The aim of this part is to find the strain along [001] under uniaxial stress at which the volume per atom of CoSnH3 (Cmcm) reaches 10.19 Å³, to within 0.01 Å³, using PBE+D3(BJ) calculations in VASP. Only the settings -1.5, 0, +1.5 and +3 % were available for the runs.

The first run, at 0 %, gives 9.99 Å³. It is known that stretching a crystal usually gives it more volume. As the current value was too low, this pointed towards +1.5 %, and that run returned 10.09 Å³. According to a straight line through the last two points, the target lies at about +3.0 %. The nearest setting that can be used is +3 %, which gives 10.19 Å³. This meets the target of 10.19 Å³ within the tolerance, which brought the search to an end.